Dependence of the volume per atom of InTlTe2 (I4/mcm) on biaxial strain in the (100) plane

The biaxial strain in the (100) plane at which the volume per atom of InTlTe2 (I4/mcm) reaches 34.131 Å³, within 0.060 Å³, is determined from r2SCAN calculations performed with VASP 6.6.1. Calculations were restricted to -3, -2, -1 and 0 %.

The search is started at -1 %, where 33.725 Å³ is obtained. The value obtained so far was too low. Since stretching a crystal usually gives it more volume, the search was moved to 0 %, where 34.111 Å³ was obtained. The target of 34.131 Å³ is thus met within the tolerance, and no further runs were required.